Finding the biaxial strain in the (0001) plane that gives C (R-3m) a target mean nearest-neighbour distance

We ask at which biaxial strain in the (0001) plane the mean nearest-neighbour distance of C (R-3m) reaches 1.4436 Å, within 0.0020 Å. We answer this with rev-vdW-DF2 calculations in VASP. Calculations are available only at -0.75, 0, +0.75 and +1.5 %.

We begin with 0 %, which gives 1.4235 Å. The current result is too low. It is known that stretching a crystal usually moves its atoms apart. This points to +1.5 %, which yields 1.4449 Å. It matches 1.4436 Å within the tolerance. The search ends after two runs. An interpolation between the runs places exactly 1.4436 Å near +1.409 %.